At which biaxial strain in the (001) plane does Sn (I4_1/amd) reach a density of 7.01 g/cm³, within 0.01 g/cm³? This is answered with r2SCAN calculations in the unnamed plane-wave code. Only the settings 0, +0.8, +1.6 and +2.4 % are available for calculation.

At 0 %, the first run yields 7.15 g/cm³. The search has so far given a value that is too high. We used the fact that stretching a crystal usually lowers its density to choose the next setting. That setting is +1.6 %. The result is 7.05 g/cm³.

A linear estimate from the last two runs places the target near +2.24 %. The run at +2.4 %, the nearest available setting, gives 6.99 g/cm³. Between +1.6 % and +2.4 % there is no further setting to try. The results for these two settings enclose the target of 7.01 g/cm³. Neither is close enough to it. The best available choice is +2.4 %, which gives 6.99 g/cm³. A linear estimate puts the target at about +2.13 %.